Which biaxial strain in the (110) plane gives SnO2 (rutile) a maximum zone-centre phonon frequency without LO shift of 720 cm⁻¹, to within 4 cm⁻¹? This is determined by calculations with SevenNet-0 in SevenNet 0.13.0. Calculations are limited to -2, -1, 0, +1 and +2 %.

The search begins at 0 %, which gives 699 cm⁻¹. Too low. To find the direction, a second run follows at −2 %, giving 749 cm⁻¹. From the last two runs, a linear estimate gives roughly −0.8 %. The closest setting that can be used is −1 %. It yields 722 cm⁻¹. This matches the target within tolerance. Three runs in total.